Among 11 crystals of space group C2/m, one with a band gap of 2.1 eV within 0.1 eV is sought. PBEsol calculations in GPAW with local orbitals, one candidate at a time. Before these calculations, all structures were relaxed with r2SCAN.

Mean atomic mass, already known, for each candidate:

| candidate | mean atomic mass (u) |
|---|---|
| Pb8TeSe7 | 146 |
| Si3Ge2 | 46 |
| SiGe3O8 | 31 |
| Zn5Te3Se2 | 87 |
| Ca2TaBiO6 | 57 |
| Sn2OF5 | 44 |
| Ge6TeSe5 | 80 |
| CsRbCu2S4 | 59 |
| In2Ge2O7 | 44 |
| IrTe2 | 149 |
| Cd5Te3Se2 | 110 |

For crystals of space group C2/m, earlier results link a higher mean atomic mass mostly to a smaller band gap. The choice of candidates follows this.

Sn2OF5 first. Its band gap comes out as 1.9 eV. Since the result falls short, the next pick has a lower mean atomic mass: SiGe3O8 at 31 u, yielding 2.1 eV. This crystal is the one looked for, and the search ends here.